Among 14 crystals that contain arsenic, one is to be found whose Debye temperature equals 301.15 K within a tolerance of 8.00 K. The candidates are calculated one after another, with SevenNet-0 in SevenNet. Earlier calculations give the volume per atom of the candidates, which is tabulated below.

```
candidate    structure  volume per atom (Å³)
Al2Ga5SbAs6        R3m                  24.6
GaAlAs2          I-42d                  23.7
Al4As3P          Pm-3m                  18.1
B2AsP            P-4m2                  12.8
Ga2AsP             R3m                  22.2
AlIn2As2P        I-4m2                  26.3
SiSbAsO7          P6_3                  14.4
Al2AsP            P3m1                  22.2
Mg3AsP            Cmme                  23.1
Al3AsN2           P3m1                  13.5
KAsO2             R-3m                  14.4
Ga3InAs2P2        Fmm2                  23.4
Al4BSb3As2          Cm                  24.5
YScAl2As4       I4/mmm                  21.4
```

Among crystals that contain arsenic, a larger volume per atom has mostly been found to go with a lower Debye temperature. The choice of candidates is guided accordingly. The search is begun with KAsO2, for which 434.89 K is obtained. This is too high, so a crystal with a larger volume per atom is taken next: Ga2AsP, whose volume per atom is 22.2 Å³. It gives 295.19 K. The crystal sought has thus been found, after two runs.